The question here was which of the 12 crystals that contain aluminium reaches a Young's modulus of 254.3 GPa to within 10.0 GPa. I used PBEsol in Quantum ESPRESSO 7.5 and calculated the candidates one after the other.

Earlier calculations give the formation energy for every candidate. I list them below.

| candidate | structure | formation energy (eV/atom) |
|---|---|---|
| Al3RhRu2 | P-3m1 | −0.8063 |
| Al2Ru | antifluorite | −0.2831 |
| Al3Sb2As | I-4m2 | −0.2037 |
| Al4SbAs2P | Pmm2 | −0.3680 |
| LaAlO3 | R-3c | −3.4164 |
| Al3Ag | Cu3Au type | 0.0189 |
| Sc2AlInN4 | Cm | −1.2563 |
| AlIn3P4 | P-43m | −0.2938 |
| Al2GaBi2P | Imm2 | −0.0429 |
| Al2InAs2P | I-4m2 | −0.3753 |
| NbAlO4 | C2/c | −2.8593 |
| Al2SbAs | P-4m2 | −0.2499 |

Earlier results for crystals that contain aluminium show that those with a higher formation energy mostly have a lower Young's modulus. I used this to guide my choice.

My first calculation was for Al3Ag, with a result of 63.4 GPa.

Since the result was below the target, I moved to a lower formation energy and tried NbAlO4 (−2.8593 eV/atom), which gave 258.6 GPa.

I took this crystal as the answer, having made two runs.